**Finding the pressure that gives TiTaPd2Si4 (Pm) a chosen mean nearest-neighbour distance**

Using PBE in the unnamed plane-wave code, we look for the pressure at which TiTaPd2Si4 (Pm) has a mean nearest-neighbour distance of 2.4771 Å, give or take 0.0020 Å. The workflow can run calculations only at 0, 2.5, 5 and 10 GPa.

The first run, at 0 GPa, gives 2.5024 Å. The current value is too high. Since pressure usually brings the atoms closer together, the next setting has to lie on the side that corrects this, which is 2.5 GPa. It gives 2.4893 Å. A linear estimate based on the last two runs points to about 4.8 GPa. At 5 GPa, the closest setting available, we obtain 2.4779 Å. The result is within the tolerance, which ends the search.